Films that contain fluorine: a search by ionisation energy

Among 8 films that contain fluorine, which one has an ionisation energy of 9.89 eV, within 0.10 eV? I find out with HSE06@PBE calculations in GPAW, one crystal at a time. For the structures themselves I relied on a prior relaxation with PBE.

Earlier calculations give the band gap for each candidate, as listed here.

```
candidate        crystal structure                     film  band gap (eV)
RbF(001)                 rock salt                   14.4 Å          6.759
CaF2(111)                 fluorite                   12.7 Å          8.673
Cd2SnF6(100)                I4/mmm                    7.9 Å          2.543
Mg2Zn2ClF7(100)                  –  13 Å, Cl at the surface          2.817
PbF2(001)                     Pnma                   15.7 Å          5.646
SnF2(001)                 P4_12_12                   10.6 Å          4.369
SrAgSeF(100)                P4/nmm                    6.3 Å          1.432
Na4H3F(110)                 P4/mmm                   12.0 Å          4.338
```

In earlier results for films that contain fluorine, the band gap and the ionisation energy mostly rise together: a larger band gap usually means a higher ionisation energy. I let this guide the search.

My first calculation is for Na4H3F(110), which gives 5.10 eV. This is too low, so I take a crystal with a larger band gap next: CaF2(111), whose band gap is 8.673 eV. It gives 9.86 eV. With this result I have found the crystal I was looking for.